Which of 13 crystals that contain oxygen has a minimum direct gap of 2.897 eV, within 0.090 eV? Calculations with r2SCAN-L in VASP 6.6.1 answer this, one candidate at a time. It should be said that the structures were not relaxed in these calculations but had been relaxed beforehand with r2SCAN.

The mean atomic mass is already known for every candidate and is listed in the table below.

```
candidate  structure  mean atomic mass (u)
GaInCdO4         R3m                  51.6
YCu3Au2O6       C2/m                  64.1
NiPbO2          Cmcm                  74.5
ZnSnO3           R-3                  46.4
InGaZnO4         R3m                  44.8
TiSnO4        I4_1md                  38.4
HfSnO4        I4_1md                  60.2
TiZnO3           R-3                  32.2
SrPbO3        I4/mcm                  68.6
GeSnO4        I4_1md                  42.6
ZnGeO3           R-3                  37.2
YCu3Bi2O6       C2/m                  66.1
MgGaInO4         R3m                  39.0
```

Earlier results for crystals that contain oxygen show that those with a higher mean atomic mass mostly have a smaller minimum direct gap. This guides the choice among the candidates.

The search starts with GaInCdO4, and the result is 0.926 eV.

Since the result falls short of the target, we turn to a lower mean atomic mass and take ZnGeO3, with 37.2 u, which gives 2.913 eV.

That agrees with 2.897 eV within the tolerance, so this crystal is the one we were looking for.